Searching crystals that contain sulfur for a target density

Which of 13 crystals that contain sulfur has a density of 9.054 g/cm³, within 0.100 g/cm³? We calculate the density for one candidate at a time, with optB88-vdW in CP2K. The table below gives the mean atomic mass of each candidate, which is known in advance.

| candidate | mean atomic mass (u) |
|---|---|
| Nb4TeSe4S3 (P3m1) | 75.9 |
| NbWS4 (Cm) | 67.5 |
| TiWSeS3 (P3m1) | 67.8 |
| Ba3PbS4 (Pm-3m) | 93.4 |
| GaInAu2S4 (I-4) | 88.3 |
| MoTeS (P6_3mc) | 85.2 |
| AlTlSeS (R3m) | 85.6 |
| HfTeS (P3m1) | 112.7 |
| Pb5Te2SeS2 (I4mm) | 143.4 |
| Na2GaInS4 (I-4) | 44.8 |
| ReW2S6 (Cm) | 82.9 |
| Re4Te7S (Cm) | 139.2 |
| Ge3SnSe2S2 (Imm2) | 69.8 |

A rule of thumb guides the next pick. In earlier results for crystals that contain sulfur, those with a higher mean atomic mass mostly have a higher density.

We start with Nb4TeSe4S3. The result is 5.576 g/cm³.

Too low. Re4Te7S has a higher mean atomic mass, namely 139.2 u, so it comes next. It gives 9.056 g/cm³.

This is the crystal the search was looking for.